# Dependence of the volume per atom of BaSnSO2 (P4/mmm) on pressure

The search determines the pressure at which the volume per atom of BaSnSO2 (P4/mmm) reaches 17.248 Å³ to within 0.080 Å³, using PBEsol calculations in VASP. The runs are restricted to 0, 2.5, 5 and 10 GPa.

The search starts at 10 GPa, with 16.403 Å³. The value so far is too low. Since pressure lowers the volume per atom, the next run uses 5 GPa, which gives 17.033 Å³.

A straight line through the last two runs reaches the target at about 3.3 GPa, and the nearest available setting, 2.5 GPa, gives 17.410 Å³. No available setting reaches the target of 17.248 Å³. The neighbouring settings 2.5 GPa and 5 GPa give results on either side of it, but neither lies within the tolerance. The closest is 2.5 GPa, with 17.410 Å³, and a straight line between the two results reaches the target at about 3.6 GPa.

The following table lists all runs in chronological order.

| pressure (GPa) | volume per atom (Å³) |
|---|---|
| 10 | 16.403 |
| 5 | 17.033 |
| 2.5 | 17.410 |